## Finding the pressure at which Ge2SnPb5C4 (P3m1) reaches a target volume per atom

At what pressure does Ge2SnPb5C4 (P3m1) reach a volume per atom of 21.504 Å³, within 0.060 Å³? Calculations with MACE-MPA-0 in MACE 0.3.16 can answer that, as follows. The set of settings is fixed at 0, 0.5, 1 and 2 GPa, and runs outside that set are not possible.

Starting at 0 GPa, the calculation gives 22.032 Å³. Here it helps to recall that pressure lowers the volume per atom. The value is currently too high, so the next run uses 0.5 GPa and gives 21.841 Å³. From a straight line through the two most recent results, the target should be at about 1.38 GPa. The run at 1 GPa, as close as possible to that, gives 21.660 Å³. The result moved toward the target but did not reach it. A run further along, at 2 GPa, gives 21.338 Å³. The search ends without a match. Settings 1 GPa and 2 GPa are neighbours, and their results bracket 21.504 Å³, yet both fall outside the tolerance. Of the two, 1 GPa comes closest at 21.660 Å³. Interpolating linearly between them puts the target at roughly 1.48 GPa.